# A search over the strain along [111] under uniaxial stress for a target density in ZnTe (zinc blende)

Here I looked for the strain along [111] under uniaxial stress that gives ZnTe (zinc blende) a density of 5.642 g/cm³, allowing a deviation of 0.005 g/cm³. All runs used PET-MAD-S 1.6 in UPET. Keep in mind that we can only run the calculations at -1.6, -0.8, 0, +0.8 and +1.6 %, so the answer has to be one of those settings.

A first run at 0 % gives 5.620 g/cm³. The current result is too low, and stretching a crystal usually lowers its density. Putting those two together, the next setting to try was -0.8 %. It gave 5.643 g/cm³. This result is within the tolerance, which ends the search.